The task is to find the biaxial strain in the (0001) plane at which the mean nearest-neighbour distance of Ga4TeSeS2 (P3m1) reaches 2.4029 Å, to within 0.0010 Å. Calculations with PET-MAD-S 1.6+D3(BJ) in UPET 0.3.1 are used to answer it. Calculations can only be run at the following settings: -3, -2, -1 and 0 %.

The first run, at -1 %, gives 2.4216 Å. The value so far is too high. Since stretching a crystal usually moves its atoms apart, the next setting is -3 %, on the side this indicates. It gives 2.4023 Å. The value falls within tolerance, which concludes the search after two runs. For exactly 2.4029 Å, interpolation between the runs gives a setting of about -2.94 %.